Problem: from 12 crystals that contain arsenic, find a crystal with an estimated Vickers hardness of 5.07 GPa (tolerance 0.10 GPa). The estimated Vickers hardness is computed with GFN1-xTB in tblite for one candidate at a time.

The volume per atom of each candidate is known from earlier calculations and is listed below.

```
candidate     structure  volume per atom (Å³)
Al5As2P3            R3m                21.490
Al3BAs2P2          P3m1                19.240
In8As5P3             Pm                27.454
Ga7As3P4            R3m                23.066
Ga2InAsP2            Cc                23.642
Al2Ga4As5P         P3m1                22.916
Ga3AlAs4           P3m1                23.414
In5AsP3N           Imm2                24.717
In6SbAs3P2           Cm                28.376
Ga3BAs4           P-43m                21.000
GaAs               R-3m                25.447
Al4Ga4As5PN2         Cm                19.473
```

For crystals that contain arsenic, earlier results suggest that a larger volume per atom usually comes with a lower estimated Vickers hardness, so the choice follows that trend.

The search begins with In6SbAs3P2, and the result is 2.38 GPa. The result is below the target. The next candidate should have a smaller volume per atom, and Al5As2P3 (volume per atom 21.490 Å³) gives 5.08 GPa. This crystal is the one sought, and the search ends.